We ask at which biaxial strain in the (111) plane the maximum zone-centre phonon frequency without LO shift of BN (zinc blende) reaches 1098.8 cm⁻¹, within 3.0 cm⁻¹. PBEsol calculations in VASP answer this. Calculations are available only at -1.5, 0, +1.5 and +3 %.

The search begins at 0 %, with a result of 1047.3 cm⁻¹. This falls short of the target. A single run gives no direction. At +3 %, the result is 1043.8 cm⁻¹.

Wrong direction. The next setting, −1.5 %, lies on the other side and gives 1098.2 cm⁻¹. It matches the target of 1098.8 cm⁻¹ within the tolerance. No further runs are needed.